We have 14 crystals of space group P4/nmm and want one with a maximum zone-centre phonon frequency without LO shift of 183.05 cm⁻¹, give or take 10.00 cm⁻¹. The maximum zone-centre phonon frequency without LO shift is calculated with MACE-MPA-0, using MACE 0.3.16, for one crystal at a time.

The mean atomic mass of all candidates is known beforehand and is given in the table.

\begin{tabular}{lr}
\hline
candidate & mean atomic mass (u) \\
\hline
KLaGeO4 & 44.95 \\
TiPdSi & 60.79 \\
ZrCoGe2 & 73.85 \\
NaAgO & 48.95 \\
LaFePS & 64.45 \\
PtRu & 148.07 \\
HfPtSiP & 108.16 \\
HfMoN2 & 75.61 \\
TiPtSiP & 75.50 \\
PbClF & 87.22 \\
NaCdSi & 54.49 \\
MoSiAs & 66.32 \\
LaZn2InAs & 91.88 \\
ZrPtSiP & 86.34 \\
\hline
\end{tabular}

We can use what is known about crystals of space group P4/nmm. In earlier results, those with a higher mean atomic mass mostly had a lower maximum zone-centre phonon frequency without LO shift, and we choose the next candidate accordingly. We start with NaAgO. Its maximum zone-centre phonon frequency without LO shift is 361.40 cm⁻¹. That is too high, so we turn to a crystal with a higher mean atomic mass: HfMoN2, with 75.61 u. It gives 538.67 cm⁻¹. This is a reminder that mean atomic mass is only a guide. The result for HfMoN2 went the wrong way, and the search goes on. Since we are above the target, we move to a higher mean atomic mass. The candidate is PtRu (148.07 u), and it gives 189.51 cm⁻¹. This result agrees with 183.05 cm⁻¹ within the tolerance, and the search ends with this crystal after three runs.